Tuning the volume per atom of ZrSi2O6 (C222) by biaxial strain in the (001) plane

At which biaxial strain in the (001) plane does ZrSi2O6 (C222) have a volume per atom of 17.91 Å³, within 0.03 Å³? To be answered by SevenNet-0 calculations in SevenNet 0.13.0. Runs are available only at -2.4, -1.2, 0, +1.2 and +2.4 %.

Start at 0 %. Result: 17.67 Å³.
Because stretching a crystal usually gives it more volume, a value that is too low calls for a step toward +1.2 %. Run at +1.2 %: 17.81 Å³.
From a linear fit to the last two runs, target near +2.1 %. Closest setting +2.4 % gives 17.93 Å³.
The result is close enough to 17.91 Å³. Search ends.